Sought: a crystal among 14 crystals of space group Cm whose minimum direct gap is 4.410 eV, within 0.200 eV. The minimum direct gap is obtained with r2SCAN in the unnamed code, for one candidate at a time.

The mean nearest-neighbour distance of each candidate, known from earlier calculations, is listed in the following table.

| candidate | mean nearest-neighbour distance (Å) |
|---|---|
| Y2ScGaN4 | 2.18 |
| Ti2SnPb3O9 | 2.02 |
| MgZn4CdO6 | 1.98 |
| HfSnS4 | 2.45 |
| Ge2SnTe2S | 2.68 |
| Sn4TeSe2S5 | 2.63 |
| AlGaSb4N6 | 1.97 |
| MgZn2Te2Se | 2.57 |
| Al5BP6 | 2.21 |
| ZrHfGe2O8 | 1.86 |
| Zn2PbTe2Se | 2.64 |
| Y2ScInN4 | 2.31 |
| Al6AsN5 | 1.94 |
| SiGeN2O | 1.70 |

For crystals of space group Cm, earlier results indicate that the minimum direct gap mostly falls as the mean nearest-neighbour distance rises. Candidates were therefore chosen on this basis.

The search begins with Y2ScInN4, which gives 1.711 eV.

A crystal with a smaller mean nearest-neighbour distance is required, as the last value is too low. SiGeN2O, whose mean nearest-neighbour distance is 1.70 Å, yields 4.545 eV.

The target of 4.410 eV is matched within the tolerance by this crystal, and the search was closed after two runs.